Lattice parameter c of Ru3Mo2 (P-3m1) as a function of pressure

To find the pressure that gives Ru3Mo2 (P-3m1) a lattice parameter c of 22.46 Å (within 0.01 Å), we ran a series of r2SCAN calculations in VASP. Keep in mind that the calculations are available at 0, 2.5, 5 and 10 GPa and at no other settings.

We start at 2.5 GPa. This gives 22.40 Å. The current value is too low, and pressure usually shortens the lattice parameters. This points to 0 GPa as the next setting. The run gives 22.47 Å. This falls inside the tolerance, so no further runs are needed. In total the search took two runs.